Our goal was a minimum direct gap of 3.654 eV, within 0.030 eV, for GeC (wurtzite). The question was which thickness of a hydrogen-capped film with (10-10) faces gave this, and we found out by calculation with HSE06@PBE in GPAW. As a first step, done beforehand, the crystal structures had been relaxed with PBEsol. We restricted ourselves to 5.6, 8.4, 11.2 and 14 Å, because no calculations could be carried out at any other setting.

We started at 14 Å and got 3.434 eV. We had started at one end of the range, and the result there was already too low. Because no setting lay further out on that side, the search could only continue in the other direction. The next run used 11.2 Å and returned 3.512 eV.

The value moved toward the target but did not reach it. We went further to 8.4 Å, which gave 3.643 eV. Since this was close enough to the target of 3.654 eV, no further runs were needed.